**Finding the shear strain between [001] and [110] at which Li2O (antifluorite) has a desired minimum direct gap**

The aim was to find the shear strain between [001] and [110] at which Li2O (antifluorite) attained a minimum direct gap of 5.19 eV within 0.01 eV. Calculations were performed with PBEsol in the unnamed plane-wave code. Only the settings 0, +2.25, +4.5 and +6.75 % were available for the calculations.

The starting point was 0 %, with a result of 5.34 eV. With the first result too high at an end of the available range, all remaining candidates lay on a single side. +2.25 % was tried next and gave 5.31 eV. The last step went in the right direction but not far enough, so the next run was made further on, at +4.5 %. It gave 5.26 eV. A linear estimate from the last two runs placed the target near +7.6 %. The run at +6.75 %, the closest available setting, yielded 5.19 eV. This met the target of 5.19 eV within the tolerance, completing the search after four runs.